Search among 15 crystals that contain barium for a density of states near the Fermi level of 0.279 states/eV per atom within 0.030 states/eV per atom, calculating one candidate at a time with r2SCAN+rVV10 in VASP. All structures had been relaxed with r2SCAN before these calculations. The candidates, with mean atomic mass as already known:

```
candidate         structure  mean atomic mass (u)
Ba2GePbO6            P4/mmm                    65
BaCuO2                 Cmcm                    58
BaRu2As2             I4/mmm                    98
BaRh2P2              I4/mmm                    81
Ba2ZrRuO6            P4/mmm                    56
BaCuO2                 Pmma                    58
Ba2IrO4              I4/mmm                    76
BaSrTa2O6            P4/mmm                    68
BaMgSi               P4/nmm                    63
BaRh2Sb2             I4/mmm                   117
BaTaO3     cubic perovskite                    73
BaSrPb2O6            P4/mmm                    74
BaCuO2                 Cmmm                    58
BaPb5                P6/mmm                   196
BaRh2Bi2             I4/mmm                   152
```

Earlier results for crystals that contain barium show that those with a higher mean atomic mass mostly have a higher density of states near the Fermi level. This guides the choice.

1. Beginning with BaPb5, the result is 0.459 states/eV per atom.
2. This is too high, so a crystal with a lower mean atomic mass is taken next: BaRh2Bi2, whose mean atomic mass is 152 u. It gives 0.950 states/eV per atom.
3. BaRh2Bi2 moved away from the target, against the rule of thumb, so mean atomic mass is not all that counts. The search continues. To bring the result down, Ba2ZrRuO6 was tried, having a lower mean atomic mass of 56 u. It gives 0.206 states/eV per atom.
4. The last two results, joined by a straight line, reach the target at a mean atomic mass of approximately 65 u. The next candidate is therefore Ba2GePbO6 (65 u), giving 0.277 states/eV per atom.

That meets the target. The search ends with this crystal after four runs.